The question is at which strain along [010] under uniaxial stress the mean nearest-neighbour distance of FeTe2 (Pnnm) reaches 2.522 Å, within 0.002 Å. Calculations with PET-OMat-S in UPET answer it. Calculations are available only at -2, -1, 0, +1 and +2 %, so the answer must be chosen from these settings.

Starting at −1 % gives 2.537 Å.

Because stretching a crystal usually moves its atoms apart, a value that is too high calls for a move to −2 %. That setting gives 2.522 Å. The result is within the tolerance, which ends the search after two runs.